The task is to find the pressure giving In2TeSe (P4/mmm) a volume per atom of 25.6 Å³, to within 0.1 Å³. Runs are done with rev-vdW-DF2 in VASP 6.6.1. Calculations can be run at 0, 1.5, 3 and 6 GPa and at no other settings.

Run 1 at 0 GPa gives 26.4 Å³.

So far the result is too high, and pressure lowers the volume per atom. The search therefore moves to 1.5 GPa, giving 25.6 Å³.

This is close enough to the target, and the search ends after two runs.